Finding a wanted elastic constant C44 among crystals with the half-Heusler structure that contain tin

Among 9 crystals with the half-Heusler structure that contain tin, we look for an elastic constant C44 of 34.49 GPa, give or take 0.60 GPa. The candidates are calculated one after another using PBEsol in the unnamed code. Earlier calculations give the formation energy of each candidate, listed below.

| candidate | formation energy (eV/atom) |
|---|---|
| MgAgSn | −0.1998 |
| InCuSn | −0.0309 |
| ThNiSn | −0.7042 |
| ThPdSn | −0.8876 |
| MgZnSn | −0.1233 |
| InNiSn | −0.2246 |
| ThPtSn | −1.0608 |
| CuAgSn | 0.0385 |
| InAuSn | −0.2087 |

For crystals with the half-Heusler structure that contain tin, earlier results suggest a simple guide: a higher formation energy usually comes with a lower elastic constant C44.

The first candidate is InCuSn, with an elastic constant C44 of 22.15 GPa.

The value falls short, so we look for a lower formation energy. ThNiSn has −0.7042 eV/atom and gives 34.77 GPa.

That lies close enough to 34.49 GPa, so this is the crystal the search was meant to find.